### Screening crystals of two elements for a chosen density

With r2SCAN in VASP, the density of 16 crystals of two elements is calculated in turn to find one within 0.500 g/cm³ of 19.221 g/cm³. The table lists the known mean atomic mass of every candidate.

| candidate | mean atomic mass (u) |
|---|---|
| ZnSe (zinc blende) | 72.18 |
| NiF3 (R-3c) | 28.92 |
| AuSi4 (Ccce) | 61.86 |
| Ag3Se2 (P-42_1m) | 96.31 |
| VPt (P4/mmm) | 123.01 |
| SiGe3 (P-6m2) | 61.49 |
| CaCd3 (Cu3Au type) | 94.33 |
| NbRu (R-3m) | 96.99 |
| CuI (zinc blende) | 95.22 |
| GeS (zinc blende) | 52.34 |
| ReW3 (Immm) | 184.43 |
| TaGe2 (I4/mmm) | 108.74 |
| V3Te4 (P6_3/m) | 94.75 |
| Ca3In (Fm-3m) | 58.76 |
| CrF2 (P2_1/c) | 30.00 |
| MgS2 (R-3m) | 29.48 |

For crystals of two elements, earlier results link a higher mean atomic mass to a higher density in most cases, which guides the choice of candidate. First comes CaCd3, which gives 6.377 g/cm³. The value is too low, so ReW3 is tried next for its higher mean atomic mass of 184.43 u. It gives 19.538 g/cm³. This is the crystal that was looked for, and the search ends.